The task is to find the pressure at which Ag2SnPbO4 (P-6m2) has a lattice parameter c of 9.8265 Å, to within 0.0100 Å. I use r2SCAN in GPAW for the runs. Runs are possible at 0, 3, 6, 9 and 12 GPa, and at no settings outside this list.

The first run, at 0 GPa, gives 9.9827 Å. At this point the result was too high. It is known that pressure usually shortens the lattice parameters, so the next run used 6 GPa and gave 9.8299 Å. With that, the target is met and no further runs are needed.